Sought: the pressure at which the mean nearest-neighbour distance of Al3InP4 (Pm) reaches 2.3733 Å, within 0.0007 Å. This is answered by calculations with PBEsol in VASP. Runs are restricted to the settings 0, 0.5, 1 and 1.5 GPa.

The first run is made at 0 GPa. Result: 2.3822 Å.
The value so far is too high. Since pressure usually brings the atoms closer together, 1 GPa was run next. It gave 2.3730 Å.
This result lies within the tolerance, so no further runs are needed. Total: two runs.